# Controlling the mean nearest-neighbour distance of Mo (bcc) through the shear strain between [110] and [001]

To determine the shear strain between [110] and [001] at which Mo (bcc) attains a mean nearest-neighbour distance of 2.717 Å, within 0.001 Å, a series of SevenNet-l3i5 calculations was carried out in SevenNet. Only the settings 0, +0.75, +1.5 and +2.25 % can be examined, as the runs are restricted to these values.

At 0 %, the initial run yields 2.746 Å. With the first run placed at one end of the range of settings and its result too high, the remaining candidates all lay on one side, and the following run, at +0.75 %, gave 2.737 Å. According to a linear estimate from the last two runs, the target lies near +2.42 %. At +2.25 %, the nearest setting available, the calculation yields 2.717 Å. This lies within the tolerance, and the search ended there.